Target: a density of 6.216 g/cm³ for Sr2RuSnO6 (I4/m), within 0.004 g/cm³. The setting varied is strain along [100] under uniaxial stress, and each run is carried out with MACE-MPA-0 in MACE 0.3.16. The permitted settings are fixed at -3.6, -2.4, -1.2 and 0 %, and no other values can be requested.

Starting at 0 % gives a value of 6.159 g/cm³. Because stretching a crystal usually lowers its density and the current value is too low, the workflow selects -1.2 % as the next setting. It returns 6.188 g/cm³. A linear estimate from the last two results puts the target at roughly -2.4 %, so the next run is at -2.4 %. It gives 6.216 g/cm³. This lies within the tolerance, so the search ends.